# Search over biaxial strain in the (0001) plane for a target density in LaPd2 (P6/mmm)

At which biaxial strain in the (0001) plane does the density of LaPd2 (P6/mmm) come to 8.582 g/cm³, within 0.010 g/cm³? This is determined by calculations with PET-OMat-S in UPET 0.3.1. No settings other than -2, -1, 0, +1 and +2 % can be run.

Starting at 0 %, the result is 8.522 g/cm³. The result so far is too low, and stretching a crystal usually lowers its density. On that basis the search continues with -1 %, which returns 8.587 g/cm³.

The search ends here, since the result is close enough to the target. Total: two runs. Exactly 8.582 g/cm³ would correspond to about -0.92 %, by interpolation between runs.